I search 8 films that contain selenium for an ionisation energy of 5.898 eV, within 0.060 eV. Each candidate gets its own revPBE calculation in GPAW. For the structures, I rely on relaxations done with PBE before the present calculations.

Earlier calculations give the band gap for each candidate, listed below.

\begin{tabular}{lrrr}
\hline
candidate & crystal structure & film & band gap (eV) \\
\hline
CdSe(110) & zinc blende & 11.0 Å & 1.285 \\
Cd2SeS(11-20) & R-3m & 7.9 Å & 0.332 \\
MgPbSeS(11-20) & R3m & 8.1 Å & 2.000 \\
MgCd2Se3(10-10) & P6\_3mc & 11.3 Å & 1.542 \\
ZnCdSeS(11-20) & P3m1 & 6.2 Å & 2.111 \\
Y2Al2SeO5(11-20) & – & 11 Å, Se at the surface & 2.836 \\
Pb5Te2Se3(100) & C2/m & 12.9 Å & 0.688 \\
SnPb4Te4Se(100) & Imm2 & 9.1 Å & 0.782 \\
\hline
\end{tabular}

The choice follows a trend from earlier results for films that contain selenium: a larger band gap mostly comes with a higher ionisation energy.

MgPbSeS(11-20) goes first, at 5.082 eV. Too low, so I move to a larger band gap. Y2Al2SeO5(11-20) has 2.836 eV and comes out at 6.896 eV. The linear estimate from the last two results points to a band gap of about 2.376 eV. ZnCdSeS(11-20) is nearest among those left, with 2.111 eV, and comes out at 5.896 eV. This meets the target 5.898 eV within the tolerance, and the search ends with this crystal.